Determination of the pressure at which TiSi2O6 (C222) attains a prescribed volume per atom

It is asked at which pressure the volume per atom of TiSi2O6 (C222) reaches 15.114 Å³, within 0.070 Å³. The question is answered by calculations with rigid-ion Morse in LAMMPS. The settings open to calculation are restricted to 0, 3, 6 and 12 GPa.

A first calculation is made at 12 GPa, giving 14.170 Å³. Because the current result is too low and pressure lowers the volume per atom, the search proceeds to 3 GPa. The value found there is 15.137 Å³. This value lies within the tolerance of the target, so the search is concluded after two runs.